I want the density of TiBr4 (C2/c) to come to 4.379 g/cm³, within 0.020 g/cm³, and I search for the biaxial strain in the (001) plane that achieves this with PBE+D3(BJ) calculations in VASP. I can only run the calculations at -2.4, -1.2, 0, +1.2 and +2.4 %, so the answer must be picked from these settings.

Starting at 0 %, I obtain 4.202 g/cm³. With the value too low, I look at what we know: stretching a crystal usually lowers its density. This points me to -2.4 %, and that run gives 4.365 g/cm³. This is within the tolerance of the target, so I stop here after two runs.